This section determines the biaxial strain in the (0001) plane that gives GeTe (R3m) a mean nearest-neighbour distance of 2.8091 Å, within 0.0030 Å, from PBEsol calculations in Quantum ESPRESSO. The available settings are limited to -3, -2, -1 and 0 %.

Our starting point is -1 %, with a result of 2.8144 Å. We know that stretching a crystal usually moves its atoms apart. As the present value is too high, the search continues with -2 % and obtains 2.8008 Å. None of the available settings gives a result within the tolerance. The results for the neighbours -2 % and -1 % enclose the target of 2.8091 Å, and -1 % lies nearest with 2.8144 Å. Interpolating linearly between them gives roughly -1.4 % for the target.